The task is to find, among 12 crystals of space group Cmcm, one whose effective electron mass equals 0.38 mₑ within 0.07 mₑ. Calculations with PBE in VASP are done one candidate at a time.

The table below gives the band gap of each candidate, taken from earlier calculations.

```
candidate  band gap (eV)
MnSO4                1.5
Cs2AgBi              0.7
SrCuBiSe3            1.1
Na2WO4               4.5
Li4SiO4              5.3
SrCuBiO3             1.4
BiAsO4               1.9
MgCr2O4              1.5
BaSrHf2O6            3.8
NaBF4                7.8
Nb3N5                0.8
RbHO                 2.9
```

Among crystals of space group Cmcm, a larger band gap mostly goes with a larger effective electron mass. We use this to guide the search. The first candidate is BaSrHf2O6. Its effective electron mass comes out as 0.55 mₑ. This is too high. The next candidate should have a smaller band gap. We take RbHO, with a band gap of 2.9 eV. It gives 0.47 mₑ. Drawing a straight line through the last two points, we expect the target at a band gap of roughly 1.9 eV. We take BiAsO4 (1.9 eV), the nearest remaining. The result is 0.50 mₑ. Against expectation, BiAsO4 moved away from the target. The band gap is a useful guide, but not a complete one. We proceed. Because the value is above the target, we look for a smaller band gap and take MnSO4 (1.5 eV). Its result is 1.96 mₑ. The result for MnSO4 moved away from the target, against the rule of thumb. The band gap is not all that counts. The search continues. To bring the value down, we need a smaller band gap. Cs2AgBi has 0.7 eV and gives 0.19 mₑ. A straight line through the two latest results suggests a band gap of about 0.8 eV. Since Nb3N5 lies nearest, at 0.8 eV, it is calculated next. The value is 0.39 mₑ. This crystal meets the requirement, and the search ends.